The question here is at which strain along [0001] under uniaxial stress the volume per atom of ZrHfNbN3 (P3m1) reaches 11.25 Å³, within 0.01 Å³. We answer it with PBEsol calculations in VASP 6.6.1. The available settings are limited to 0, +1.5, +3 and +4.5 %.

We start at 0 % and get 11.19 Å³. Our current value is too low, and stretching a crystal usually gives it more volume. The search therefore moves to +3 %, which gives 11.32 Å³.

A linear estimate from the last two runs points to about +1.4 %. The nearest setting we can use is +1.5 %, and it gives 11.25 Å³. The result falls within the tolerance, so the search is finished after three runs.